Worked example: choosing from crystals of four elements by density

Which of 11 crystals of four elements has a density of 7.32 g/cm³, to within 0.20 g/cm³? The density is calculated with r2SCAN in GPAW 26.7.0, one candidate at a time. The mean atomic mass of each candidate is already known and is given in the table below.

| candidate | structure | mean atomic mass (u) |
|---|---|---|
| Ca2YPC | P4/mmm | 42.4 |
| Ta2V2Si7Ge | Imm2 | 61.1 |
| HfSnSO2 | P4/mmm | 72.3 |
| KLaTa2O6 | Fm-3m | 63.6 |
| WMoSi3Ge | Amm2 | 72.8 |
| Ba2CoWO6 | Fm-3m | 61.3 |
| Ba2TiSnO6 | Pmm2 | 53.7 |
| CeCdCuO4 | I4mm | 54.3 |
| Cu3AsSe2S2 | Cmm2 | 61.0 |
| Ti3Al2W3C4 | P-3m1 | 66.4 |
| CuPdSnBi | P3m1 | 124.4 |

Earlier results for crystals of four elements show that those with a higher mean atomic mass mostly have a higher density. We use this to guide the choice.

The search opens with WMoSi3Ge, which gives 8.73 g/cm³.

To bring the value down, we move to CeCdCuO4, whose mean atomic mass of 54.3 u is lower. Its result is 7.20 g/cm³.

This crystal is therefore the one we wanted, found after two runs.